Crystals of three elements screened for mean nearest-neighbour distance

To identify a crystal with a mean nearest-neighbour distance of 2.02 Å (tolerance 0.03 Å) among 15 crystals of three elements, candidates were calculated sequentially with SevenNet-l3i5 in SevenNet 0.13.0. For all candidates the mean atomic mass is available in advance:

| candidate | structure | mean atomic mass (u) |
|---|---|---|
| Al3As2P | Cmc2_1 | 44 |
| TaVO5 | P2_1/m | 45 |
| B3AsP2 | Cmc2_1 | 28 |
| TaSiGe | P4/mmm | 94 |
| BaTi3O6 | R32 | 38 |
| Li5Br4Cl | I4/mmm | 39 |
| LuScO3 | R-3c | 54 |
| NbAlO4 | P2_1 | 31 |
| FeNi3B2 | Fmm2 | 42 |
| LiNi2Si | P6_3/mmc | 38 |
| NiPtGe2 | P2_1/m | 100 |
| Si2Ge11Sn3 | Pm | 76 |
| MnCoP | P-62m | 48 |
| CdSiSb2 | I-42d | 96 |
| HfRhGe | P-62m | 118 |

For crystals of three elements, earlier results indicate that a higher mean atomic mass mostly goes with a larger mean nearest-neighbour distance. The next candidate is chosen on this basis.

1. First run: TaVO5, with a mean nearest-neighbour distance of 1.82 Å.
2. Too low. Moving to a higher mean atomic mass, the next run is LuScO3 (mean atomic mass 54 u), with a result of 2.02 Å.

With this result the target of 2.02 Å is met. This is the crystal sought.